Among 12 crystals of space group P-3m1, the one with a bulk modulus of 206 GPa, within 10 GPa, is sought. The bulk modulus is calculated for one candidate at a time with LDA in VASP.

Values of volume per atom from earlier calculations are given below for all candidates.

```
candidate  volume per atom (Å³)
YSc2N3                     11.9
BaCa2As2                   31.0
CaBe2As2                   16.8
HfTi2CN2                   10.1
Ca2MgO3                    11.7
Y3MgTl2                    25.1
CrWMo2N4                    9.3
Cs2PdC2                    27.0
Be2CuAs2                   13.7
Pb3SeS2                    25.9
Ca3Tl2Cd                   26.1
MgBe2N2                     7.4
```

Candidates were chosen with reference to earlier results for crystals of space group P-3m1, which show that a larger volume per atom mostly goes with a lower bulk modulus.

A first calculation is performed for CaBe2As2 and yields a bulk modulus of 80 GPa. This result is too low, so a crystal with a smaller volume per atom is taken next: MgBe2N2, with a volume per atom of 7.4 Å³. It gives 205 GPa. As this value lies within the tolerance of the target, the search among the crystals was concluded with this candidate.